Finding the biaxial strain in the (0001) plane at which Li2TaNbO6 (R3) attains a target minimum direct gap

The question here is at which biaxial strain in the (0001) plane the minimum direct gap of Li2TaNbO6 (R3) reaches 4.033 eV, within 0.005 eV. I answered it with PBE calculations in Quantum ESPRESSO 7.5. I could run the calculations only at the following settings: 0, +1, +2 and +3 %.

A first run at 0 % resulted in 4.138 eV. At the extreme setting used first, the result came out too high. This left settings on one side only, and the following run, at +2 %, gave 4.085 eV.

That step moved toward the target without reaching it. The next run, further on at +3 %, gave 4.034 eV. Since this value lies within the tolerance, no further runs were needed, and the search took three runs in total.

I list the runs here in the order in which they were performed.

| strain (%) | minimum direct gap (eV) |
|---|---|
| 0 | 4.138 |
| 2 | 4.085 |
| 3 | 4.034 |